Among 11 elemental crystals, we search for a maximum zone-centre phonon frequency without LO shift of 132.9 cm⁻¹, with a tolerance of 20.0 cm⁻¹. The maximum zone-centre phonon frequency without LO shift is calculated for one candidate after another, with LDA in GPAW 26.7.0. The table below lists the volume per atom of each candidate. These values come from earlier calculations.

```
candidate  structure  volume per atom (Å³)
Cd               hcp                  20.0
Si           diamond                  19.8
Tl               hcp                  27.1
Zr               hcp                  21.7
Ge           diamond                  22.3
Sc               hcp                  22.6
Rh               hcp                  13.3
Si          P6_3/mmc                  19.7
Ag               hcp                  16.1
Te            P3_121                  30.9
Bi          I4_1/amd                  31.6
```

Among elemental crystals, a larger volume per atom mostly goes with a lower maximum zone-centre phonon frequency without LO shift. This is known from earlier results. It guided my choice. We start with Si (P6_3/mmc). The result is 508.3 cm⁻¹. Since the result is too high, we look for a larger volume per atom. Bi has 31.6 Å³. Its result is 80.9 cm⁻¹. A linear estimate from the last two results gives a volume per atom of about 30.2 Å³. Te is the closest of the remaining candidates, with 30.9 Å³. It gives 126.2 cm⁻¹. It meets the target within the tolerance. The search needed three runs to find this crystal.